Films that contain magnesium: selection by band gap

Candidates are drawn from 8 films that contain magnesium, and for each in turn the band gap is calculated with PBE in GPAW 26.7.0. The aim is a value of 1.52 eV, within 0.09 eV. The following table gives, for each candidate, the mean nearest-neighbour distance as found in earlier calculations.

<table>
<tr><th>candidate</th><th>crystal structure</th><th>film</th><th>mean nearest-neighbour distance (Å)</th></tr>
<tr><td>Mg2GeSe3(11-20)</td><td>P-3m1</td><td>3.9 Å</td><td>2.5371</td></tr>
<tr><td>MgIn(110)</td><td>P4/mmm</td><td>9.3 Å</td><td>3.1721</td></tr>
<tr><td>MgZnSe2(11-20)</td><td>R3m</td><td>6.2 Å</td><td>2.4616</td></tr>
<tr><td>MgZnIn(001)</td><td>–</td><td>10 Å, In at the surface</td><td>2.8709</td></tr>
<tr><td>MgZnO2(11-20)</td><td>R3m</td><td>4.9 Å</td><td>1.9043</td></tr>
<tr><td>MgAl2Cu(001)</td><td>Cmcm</td><td>10.7 Å</td><td>2.5509</td></tr>
<tr><td>Mg2Sn(111)</td><td>antifluorite</td><td>7.9 Å</td><td>2.8829</td></tr>
<tr><td>MgCdSeS(11-20)</td><td>R3m</td><td>8.4 Å</td><td>2.4730</td></tr>
</table>

Among films that contain magnesium, a larger mean nearest-neighbour distance has mostly gone with a smaller band gap in earlier results, and the choice is guided by this.

Starting with Mg2GeSe3(11-20), one obtains 2.07 eV.

The result exceeds the target. The next candidate is therefore MgZnIn(001), whose mean nearest-neighbour distance is larger at 2.8709 Å, and it yields 0.00 eV.

From the last two results, a linear estimate suggests a mean nearest-neighbour distance of about 2.6258 Å. The remaining candidate nearest to this is MgAl2Cu(001) (2.5509 Å), giving 0.00 eV.

The search ended without a match. On the results so far and the rule that guided the search, the wanted crystal should have a mean nearest-neighbour distance between 2.5371 Å and 2.5509 Å, but none of the untried candidates falls within that range. The closest result was that of Mg2GeSe3(11-20), at 2.07 eV.